### Finding the biaxial strain in the (001) plane at which LuV4AgO12 (P-1) reaches a chosen band gap

In this exercise we ask at which biaxial strain in the (001) plane the band gap of LuV4AgO12 (P-1) reaches 1.456 eV, within 0.007 eV. We answer the question with PBEsol calculations in the unnamed code. Keep in mind that runs are available only at -1, -0.5, 0, +0.5 and +1 %, so the answer has to be one of these values.

A first run at -0.5 % gives a value of 1.415 eV.

The value lies below the target. Since one run does not show the direction, we try 0 % next, which gives 1.451 eV.

This meets the target of 1.456 eV within the tolerance, and the search is complete.